Tuning the volume per atom of Sb2Se3 (Pnma) by varying the strain along [010] under uniaxial stress

Using PBE+D3(BJ) in VASP, we searched for the strain along [010] under uniaxial stress at which Sb2Se3 (Pnma) has a volume per atom of 26.60 Å³, within 0.02 Å³. Only -1.5, 0, +1.5 and +3 % are available as settings for the runs.

At 0 %, the result is 26.37 Å³. The current result is too low. Because stretching a crystal usually gives it more volume, the search moved to +3 %, which gave 26.61 Å³. This lies within the tolerance, which ends the search after two runs.